# Identifying a crystal with the required band gap from among crystals that contain lithium

We require a crystal, from 12 crystals that contain lithium, whose band gap is 4.25 eV (tolerance 0.20 eV). Each candidate is calculated in turn with FLEUR MaX-R8.1 at the PBEsol level. Before these calculations, all structures had been relaxed using r2SCAN. For guidance, the mean atomic mass of each candidate, already known, is tabulated below.

| candidate | mean atomic mass (u) |
|---|---|
| LiIrS2 (P-3m1) | 65.8 |
| LiZnAs (half-Heusler) | 49.1 |
| Li13Sn5 (P-3m1) | 38.0 |
| LiAlS2 (I-42d) | 24.5 |
| Li2NbVO6 (Fm-3m) | 25.4 |
| LiZnF3 (Pnma) | 25.9 |
| LiCdPtSn (F-43m) | 108.3 |
| LiAg3 (I4/mmm) | 82.6 |
| LiF (zinc blende) | 13.0 |
| LiGaNi3Cu3 (Amm2) | 55.4 |
| SrLiZrNbO6 (F-43m) | 37.5 |
| Li3BrO (Pm-3m) | 23.3 |

Past results for crystals that contain lithium suggest that a higher mean atomic mass mostly means a smaller band gap, and this is used to guide the search.

We began with SrLiZrNbO6, which gives 2.38 eV.

Next comes LiF, chosen for its lower mean atomic mass of 13.0 u because the last result was too low, and it yields 7.77 eV.

The last two results, joined by a straight line, point to a mean atomic mass of about 29.0 u. LiZnF3, with 25.9 u, is the closest remaining candidate and gives 4.06 eV.

That identifies the crystal sought. The search is complete after three runs.